## Finding the strain along [11-20] under uniaxial stress that gave InP (wurtzite) a set minimum direct gap

Calculations with LDA in Elk were used to find the strain along [11-20] under uniaxial stress that brought the minimum direct gap of InP (wurtzite) to 0.34 eV, within 0.01 eV. The crystal structures had been relaxed with HSE06 before these calculations. Settings available for the runs: -2.4, -1.6, -0.8 and 0 %. Nothing in between could be run.

The first run, at 0 %, gave 0.43 eV.

The first run had used a setting at one end of the range, and its result was too high. Only settings on one side were left, so −0.8 % came next. It gave 0.41 eV.

Since the last step had not gone far enough, the next run went further, to −1.6 %, and gave 0.38 eV.

A linear estimate placed the target at about −2.67 %. The run was made at −2.4 % instead, as the nearest possible setting, and gave 0.35 eV.

The search ended here, since the result was inside the tolerance. Total: four runs.